Which share of Sb replaced by As gives Al2InB3Sb6 (Cm) a density of 4.95 g/cm³? A deviation of up to 0.03 g/cm³ is accepted. The density is calculated with PBEsol in the unnamed plane-wave code. Runs are possible only at 0, 16.7, 50, 83.3 and 100 %.

The first setting tried is 0 %. It yields 5.36 g/cm³. The result is too high, and the first run sat at the edge of the range. So only one direction is left. Running 16.7 % gives 5.32 g/cm³. The direction was right, the step too small. Next is 83.3 %, which gives 4.94 g/cm³. This meets the target, 4.95 g/cm³, within the tolerance. The search took three runs.